What we set out to find was the shear strain between [100] and [001] that brought the mean nearest-neighbour distance of HgPd (P4/mmm) to 2.8236 Å within 0.0020 Å, using PBEsol calculations in VASP. Only the settings 0, +1.5, +3 and +4.5 % are admissible for the calculations.

At 0 %, the starting point, the calculation gave 2.8387 Å.

That first run, at the outermost setting, gave a value that was too high. Nothing lay past it, so we went the other way to +1.5 %, and the result was 2.8238 Å.

This was close enough to 2.8236 Å, so no further runs were needed.